Tuning the effective hole mass of ScAl3N4 (Cm) through the biaxial strain in the (100) plane

We searched for the biaxial strain in the (100) plane that gave ScAl3N4 (Cm) an effective hole mass of 2.47 mₑ, within 0.04 mₑ. The calculations used r2SCAN in VASP. We could run the calculations at -1, 0, +1 and +2 % and at no other settings.

A first run at 0 % came out at 2.74 mₑ. This was too high. With one run only, the direction was unknown. A run at −1 % gave 3.09 mₑ. A straight line through the last two runs reached the target at about +0.8 %. The nearest available setting was +1 %. It gave 2.46 mₑ. This was within the tolerance. The search stopped.